### Finding a wanted ionisation energy among films with (11-20) faces that contain germanium

I used r2SCAN in the unnamed code to find which of 14 films with (11-20) faces that contain germanium reaches an ionisation energy of 4.25 eV. The tolerance was 0.10 eV, and each run covered one candidate.

I looked up the band gap for each candidate in earlier calculations. The table below lists them.

```
candidate            crystal structure                    film  band gap (eV)
Si2GeSn(11-20)                     R3m         6.2 Å, H-capped           1.72
Si3Ge2SnC2(11-20)                 P3m1                   9.0 Å           0.24
SiGe(11-20)                       P3m1         4.0 Å, H-capped           2.41
GeSnSeS(11-20)                     R3m                   6.0 Å           0.99
Si3Ge(11-20)                       R3m        15.5 Å, H-capped           1.04
GeSn3(11-20)                      P3m1         6.8 Å, H-capped           1.70
GeSn(11-20)                       P3m1         8.6 Å, H-capped           0.76
Si3Ge4C(11-20)                     R3m                   3.7 Å           0.80
ZrGe2O6(11-20)                   P-31m                   9.8 Å           4.22
Ti2Pt2SiGe(11-20)                  R3m                   8.3 Å           0.16
Sr3Ge2PbCl12(11-20)                  –  8 Å, Ge at the surface           3.59
ZnGeO3(11-20)                      R-3                   7.5 Å           2.59
Ge3Sn(11-20)                      P3m1         6.2 Å, H-capped           2.02
GeSn5C4(11-20)                     R3m                   3.7 Å           0.89
```

The choice was guided by earlier results for films with (11-20) faces that contain germanium. In those, a larger band gap mostly came with a higher ionisation energy.

GeSn3(11-20) came first. Its ionisation energy is 5.11 eV. The result is above the target. I moved to a crystal with a smaller band gap, GeSn(11-20) with 0.76 eV. It comes out at 4.58 eV. The last two results, on a straight line, reach the target at a band gap near 0.17 eV. Among the candidates left, Ti2Pt2SiGe(11-20) is nearest with 0.16 eV. It comes out at 4.32 eV. This is the one. The search among the crystals stops here.